The biaxial strain in the (001) plane is sought at which HfVCN (P4/mmm) has a strain normal to the plane of -0.7 %, with a tolerance of 0.1 %. Calculations with MACE-MPA-0 in MACE 0.3.16 decide the question. Runs can be performed at -2, -1, +1 and +2 %, and at no other setting.

The search begins at +1 %, where the value obtained is -0.4 %.

It is known that a crystal that is stretched in a plane usually gets thinner across it. With the present value too high, the next run uses +2 % and gives -0.7 %.

The deviation from -0.7 % is within the tolerance. The search is complete after two runs.